**Finding a crystal with a given ionisation energy among films that contain phosphorus**

Among 13 films that contain phosphorus, we looked for a crystal whose ionisation energy came to 5.80 eV, to within 0.05 eV, running HSE06@PBE in GPAW for one candidate at a time. The geometries came from an earlier relaxation with PBEsol.

The table below gave the band gap for every candidate, taken from earlier calculations.

```
candidate        crystal structure                     film  band gap (eV)
Ga3InAs2P2(010)                 Cm                    8.0 Å           1.76
Al2SbP(11-20)                 P3m1                   12.3 Å           1.40
Al2AsP(11-20)                 P3m1                   15.7 Å           2.26
Al3AsP2(11-20)                P3m1                    7.8 Å           1.96
Al5As2P3(110)                    –  10 Å, As at the surface           1.48
CdGeP2(110)                  I-42d                   10.1 Å           1.56
Mg2P2O7(110)                  C2/m                   15.0 Å           6.83
AlGa3As2P2(010)                 Cm                    9.8 Å           1.48
MgCd2AsP(11-20)               P3m1                    8.4 Å           0.64
Ag3SnP7(010)                P2_1/m                   16.5 Å           0.61
AlGa2P3(100)                 I-4m2                    3.9 Å           2.81
GaInAsP(010)                    Pm                   18.3 Å           1.61
Mg3P2(11-20)                 P-3m1                    6.2 Å           1.33
```

Earlier work on films that contain phosphorus had shown that a larger band gap mostly meant a higher ionisation energy, so we chose accordingly.

Our first calculation was for GaInAsP(010) and gave an ionisation energy of 5.39 eV.

The value was too low. Next came Al2AsP(11-20), a crystal with a larger band gap (2.26 eV), and it gave 5.83 eV.

So this crystal was the one, and the search ended.